**Crystals of space group P-4m2 that contain antimony: locating a crystal with a prescribed formation energy**

From 14 crystals of space group P-4m2 that contain antimony, a crystal with a formation energy of 0.139 eV/atom, within 0.030 eV/atom, was sought. Each candidate was calculated individually with PBEsol in VASP 6.6.1.

For each candidate, the mean nearest-neighbour distance was already available from earlier calculations and is listed here.

```
candidate    mean nearest-neighbour distance (Å)
InAlSb2                                   2.7165
AlInSbP                                   2.5412
Y2CuAuSb4                                 2.9198
TlNiSb2                                   2.5552
Al2Ga2Sb3As                               2.5972
In3CuSb2S2                                2.5687
La2CuIrSb4                                2.9237
Al2Ga2Sb3N                                2.4488
Li4Ag2BiSb                                2.8504
NaIn3Sb2Te2                               2.8447
Al2Ga2Sb3P                                2.5665
Mg2Cu2SnSb                                2.6632
In6SbAs2P3                                2.5988
Mn2NiCuBiSb                               2.5701
```

Candidates were selected using the trend found earlier for crystals of space group P-4m2 that contain antimony: a larger mean nearest-neighbour distance mostly came with a lower formation energy.

Starting with La2CuIrSb4, we obtained -0.701 eV/atom. As the last result was too low, the search moved to a smaller mean nearest-neighbour distance and took Al2Ga2Sb3N (2.4488 Å), giving 0.109 eV/atom. This crystal met the requirement, and the search ended after two runs.